At which pressure does ZnPbSe2 (P-6m2) have a change in volume per atom of -2.276 %, within 0.300 %? The calculations below, done with rev-vdW-DF2 in VASP 6.6.1, answer this. The setup allows runs at 0.5, 1, 1.5 and 2 GPa and at no other settings.

I started at 2 GPa, which gives -7.745 %. With the first run at the limit of the range giving a value that was too low, every remaining setting lies on one side of it. Next in line was 1 GPa, which gave -4.305 %.

The last two runs give a linear estimate of about 0.41 GPa. The next run is at 0.5 GPa, the nearest setting, and gives -2.410 %. This meets the target of -2.276 % within the tolerance, and the search stops after three runs.